## Finding a match for a given Fermi velocity in crystals of space group Cmmm

This memo tracks a search over 15 crystals of space group Cmmm. Target Fermi velocity: 5.5 ×10⁵ m/s, within 0.2 ×10⁵ m/s. Runs use PBEsol in FLEUR, one crystal at a time. The input structures had already been relaxed using PBE.

For every candidate, the mean atomic mass is known in advance. It is given below.

| candidate | mean atomic mass (u) |
|---|---|
| AgMo | 101.9 |
| TaCr | 116.5 |
| HfTiGe2 | 92.9 |
| AgRe | 147.0 |
| WMo | 139.9 |
| TiNbGe2 | 71.5 |
| Ni3Pd | 70.6 |
| TiMo | 71.9 |
| NbVSi2 | 50.0 |
| ReW | 185.0 |
| TaMo | 138.4 |
| CrW | 117.9 |
| TaW | 182.4 |
| ZrTiGe2 | 71.1 |
| Ni3Pt | 92.8 |

Guide for the choice: among crystals of space group Cmmm, a higher mean atomic mass has mostly come with a higher Fermi velocity in earlier results. Run 1 is Ni3Pt. The Fermi velocity comes out at 2.4 ×10⁵ m/s. Too low. Next is a crystal with a higher mean atomic mass: ReW, at 185.0 u. It gives 6.8 ×10⁵ m/s. By a straight line through the last two results, the target lies near 157.8 u in mean atomic mass. AgRe is closest at 147.0 u. It gives 5.3 ×10⁵ m/s. This is the crystal in question, and the search is done.